# Y2Sc3N5 (C2/m): share of Y replaced by Ga required for a given lattice parameter c

Task: find the share of Y replaced by Ga at which the lattice parameter c of Y2Sc3N5 (C2/m) reaches 7.3112 Å, within 0.0100 Å. Calculations use PBEsol in VASP. The search is confined to 0, 25, 50, 75 and 100 %, since runs are possible at these settings only.

The initial calculation is made at 100 % and returns 6.7963 Å. With 50 %, the next run gives 7.2540 Å. This follows from the first run, which used the outermost setting and returned a value that was too low, so only one side of the range was left to search. Not far enough yet. At 25 %, further along, the value is 7.2806 Å. The last step went the right way but not far enough. The next run, at 0 %, gives 7.3174 Å. That meets the target of 7.3112 Å within the set tolerance, so no further runs are needed. An interpolation between the runs places exactly 7.3112 Å at about 4.2 %.